A hunt through crystals that contain hafnium for a given formation energy

The search covers 14 crystals that contain hafnium. The goal is a formation energy of -1.080 eV/atom, within 0.070 eV/atom. One by one, candidates get a PBEsol calculation in the unnamed plane-wave code. The mean nearest-neighbour distance of every candidate is already known from earlier calculations. Here they are.

```
candidate  structure  mean nearest-neighbour distance (Å)
HfTa3Se7O       Pmm2                               2.3995
Zr2HfN3        P-3m1                               2.2542
HfTaC2        P4/mmm                               2.2543
Li2HfWO6        P4/m                               2.0143
Hf2SiC        Pmc2_1                               2.3334
HfSi2SnO8       P3m1                               1.7323
HfNbVIrO8       Pmmm                               1.9761
ZrHf3Se8        Amm2                               2.6521
Zr2Hf2O       P4/mmm                               2.4172
HfTiC2          Pmmn                               2.1934
HfSi4GeN8         Pm                               1.7613
Zr3HfO8         R-3m                               2.1874
ZrHf2NbN4      I-4m2                               2.2235
Li4HfCO6          C2                               1.6918
```

Earlier results give a useful hint, at least for crystals that contain hafnium. The mean nearest-neighbour distances and formation energies mostly move together. So a candidate with a larger mean nearest-neighbour distance likely has a higher formation energy. First up is ZrHf2NbN4, with a formation energy of -1.716 eV/atom. That falls short. Next is Zr2Hf2O, whose mean nearest-neighbour distance is larger at 2.4172 Å. The calculation yields -1.127 eV/atom. This is the crystal the search was looking for.